At which pressure does the mean nearest-neighbour distance of CaO (rock salt) equal 2.3142 Å, within 0.0040 Å? The question is answered by LDA calculations in VASP. The setting can take only the values 0, 4, 8, 12 and 16 GPa, and no others are available for calculation.

A first calculation at 0 GPa gives a value of 2.3544 Å. At this stage the result was too high. It is known that pressure usually brings the atoms closer together. Accordingly, the search moved to 4 GPa, where the calculated value was 2.3318 Å. A linear estimate from the last two runs places the target near 7.1 GPa. The closest available setting is 8 GPa, which gives 2.3119 Å. This satisfies the tolerance. In total the search comprised three runs.